## Finding the biaxial strain in the (001) plane at which GaIn2As3 (I-4m2) attains a target density

The question here is at which biaxial strain in the (001) plane the density of GaIn2As3 (I-4m2) reaches 5.340 g/cm³, within 0.007 g/cm³. I answered it with PBE calculations in VASP 6.6.1. Only a fixed set of settings could be run, namely -2.4, -1.6, -0.8 and 0 %.

At 0 %, the first calculation yielded 5.251 g/cm³. The last result was too low, and because stretching a crystal usually lowers its density, the following run used -0.8 %. It returned 5.295 g/cm³.

According to a linear estimate, the target lies at about -1.62 %. The run at -1.6 %, as close to this as the settings allow, gave 5.341 g/cm³. Since this value lies within the tolerance, no further runs were needed, and the search took three runs in total.